## Tuning the ionisation energy of MgSiN2 (P3m1) through the thickness of a film with (11-20) faces

Here the task is to find which thickness of a film with (11-20) faces gives MgSiN2 (P3m1) an ionisation energy of 4.61 eV, within 0.02 eV, and PBE calculations in SIESTA do the work. Now, runs can be done at 4.7, 6.2, 7.8 and 9.3 Å, but not at any other setting.

The first run is at 6.2 Å, and it comes out at 4.81 eV. We're too high, and we need a second point to see the trend, so we run at 4.7 Å. The result is 4.96 eV. We stepped the wrong way there. Going to 9.3 Å, on the opposite side, gives 4.51 eV. The results at 6.2 Å and 9.3 Å bracket the target. Running at 7.8 Å, between the two, gives 4.62 eV. So we have hit the target of 4.61 eV within the tolerance, and it took four runs in total.